Which of the crystals of space group Fmmm has the density I am after

Goal: among 8 crystals of space group Fmmm, one with a density of 8.18 g/cm³, within 0.40 g/cm³. I run PBEsol in VASP on the candidates one after the other.

The table below gives the mean atomic mass of each candidate, which I already had.

| candidate | mean atomic mass (u) |
|---|---|
| NiW4 | 158.8 |
| Ta6W | 181.4 |
| Pb5Se3S2 | 133.7 |
| MnFe4 | 55.7 |
| MnHg2Pb2 | 174.1 |
| Nb2W | 123.2 |
| MnHg2Sn2 | 138.7 |
| MnHg2Ge2 | 120.3 |

Previous results for crystals of space group Fmmm link a higher mean atomic mass with a higher density in most cases, and I choose the next candidate with that in mind.

Starting with Ta6W, I get a density of 17.35 g/cm³. Above target. Next candidate: MnFe4, mean atomic mass 55.7 u, which is lower. It gives 8.58 g/cm³. MnFe4 comes out at 8.58 g/cm³, which meets the target of 8.18 g/cm³.